Finding the biaxial strain in the (110) plane at which LiCl (rock salt) reaches a given minimum direct gap

Consider LiCl (rock salt). Calculations with PBE in ABINIT 10.8.3 are used to find the biaxial strain in the (110) plane at which its minimum direct gap equals 6.376 eV, to within 0.040 eV. The crystal structures used here had been relaxed beforehand with another method, r2SCAN. The setting cannot be varied freely here, because results can be obtained at -3, -1.5, 0, +1.5 and +3 % and at no other values.

We begin at 0 % and obtain 6.450 eV. The value is above the target. Since one run alone does not show the direction, we try +1.5 % next and obtain 6.259 eV. The target of 6.376 eV falls between the results for 0 % and +1.5 %, two neighbouring settings, and neither of these results lies within the tolerance. The nearer is 0 %, at 6.450 eV. If the result changed linearly between the two settings, the target would be reached at about +0.6 %.